To find a minimum direct gap of 4.28 eV, within 0.10 eV, among 11 crystals of space group I-4, we evaluate the candidates one at a time with LDA in Quantum ESPRESSO. The structures we use had previously been relaxed with a different method, PBEsol. The known mean atomic mass of the candidates is collected in the following table.

| candidate | mean atomic mass (u) |
|---|---|
| Li2SnPbTe4 | 106 |
| ZnAg2SiS4 | 55 |
| Cd5Te4Se | 115 |
| LiSiBSe4 | 52 |
| Zr2SiGeO8 | 34 |
| Al2GaBN4 | 24 |
| LiSiBS4 | 25 |
| LiSiBO4 | 16 |
| AlGaIn2N4 | 48 |
| Zn5Te4Se | 92 |
| AlAsO4 | 28 |

Among crystals of space group I-4, a higher mean atomic mass mostly goes with a smaller minimum direct gap, as earlier results show. The search uses this to pick candidates.

The first candidate is ZnAg2SiS4, and its minimum direct gap is 1.56 eV.

Since the value is too low, the search moves to LiSiBO4, whose mean atomic mass is lower at 16 u. Its result is 6.96 eV.

A straight line through the last two results puts the target at a mean atomic mass of about 35 u. Of the candidates left, Zr2SiGeO8 comes nearest with 34 u, and it gives 4.19 eV.

The search therefore ends with this crystal, after three runs.